Our question concerns MoSeS (single layer): which biaxial strain in its plane yields a minimum direct gap of 1.36 eV within 0.01 eV? We proceed by running r2SCAN calculations in VASP. Calculations are available only at 0, +1, +2 and +3 %, so the answer has to be one of these settings.

Starting at 0 %, we find 1.65 eV. Starting from the end of the range gave a value that was too high. That leaves settings on one side only. With +1 % the result is 1.55 eV. A linear estimate based on the last two results gives about +2.9 %. The closest setting available is +3 %, and there the result is 1.36 eV. This is within the tolerance, so the search ends here.